At what strain along [100] under uniaxial stress does the transverse strain of ZrTiPb2O6 (Amm2) come to -0.34 %, within 0.09 %? This is answered by calculations with PBEsol, carried out in Quantum ESPRESSO. The data set contains runs for -2, -1, +1 and +2 %, and for no other settings.

The search starts at +2 %, where the result is -0.74 %. At this point the value is too low. The search continues on the side given by the fact that a crystal that is stretched in one direction usually shrinks across it, which leads to -1 % and a result of 0.47 %. From a straight line through the last two points, the target lies at about +1.0 %. The run at +1 %, which is closest to that, gives -0.39 %. This meets the target of -0.34 % within the tolerance. The search took three runs in total.